Which of 10 films that contain selenium reaches a minimum direct gap of 2.26 eV, within 0.07 eV? We answer by computing candidates in turn with LDA in CP2K. Known values of the mean nearest-neighbour distance, from earlier calculations, are listed for each candidate in the table.

```
candidate         crystal structure                    film  mean nearest-neighbour distance (Å)
Sn2SeS(100)                  Pmn2_1                   8.2 Å                                2.592
AlAgSe2(110)                  I-42d                   4.2 Å                                2.383
Cd2SeS(11-20)                  P3m1                   4.2 Å                                2.470
SnSe(110)                 rock salt                   8.4 Å                                2.741
ZnHgSe2(11-20)                  R3m                   6.2 Å                                2.438
Sc2GeTe3Se(100)                Imm2                   8.6 Å                                2.659
Ga2Cu2Te3Se(110)                  –  8 Å, Se at the surface                                2.450
Zn2TeSe(11-20)                 P3m1                   6.2 Å                                2.424
Pb2SeS(11-20)                   R3m                   6.3 Å                                2.638
CdPbSeS(11-20)                  R3m                   4.0 Å                                2.562
```

In earlier results for films that contain selenium, a larger mean nearest-neighbour distance usually accompanies a smaller minimum direct gap. Candidates are chosen with this in mind. AlAgSe2(110) is calculated first. The result is 2.86 eV. The value lies above the target, so we move to a larger mean nearest-neighbour distance. Ga2Cu2Te3Se(110) has 2.450 Å and gives 1.00 eV. A linear estimate from the last two results suggests a mean nearest-neighbour distance near 2.405 Å. The closest remaining candidate is Zn2TeSe(11-20), with 2.424 Å. Its result is 2.20 eV. With this result inside the tolerance, the search identifies this crystal and stops.